Using PBEsol in VASP 6.6.1, runs at several settings of share of N replaced by As are made until the density of BN (zinc blende) lies within 0.040 g/cm³ of 5.106 g/cm³. Only the following settings are available: 0, 25, 50, 75 and 100 %.

At 0 %, the first run gives 3.511 g/cm³. Result of the first run: too low, at an extreme setting. That leaves the settings on one side only. Next: 25 %, which gives 4.329 g/cm³.

The straight line through the last two points meets the target near 49 %. Next, then, is 50 %, with 4.855 g/cm³. The value moved toward the target without reaching it. Going further, to 75 %, gives 5.127 g/cm³. Here the result meets the target of 5.106 g/cm³ within the tolerance, and the search is finished.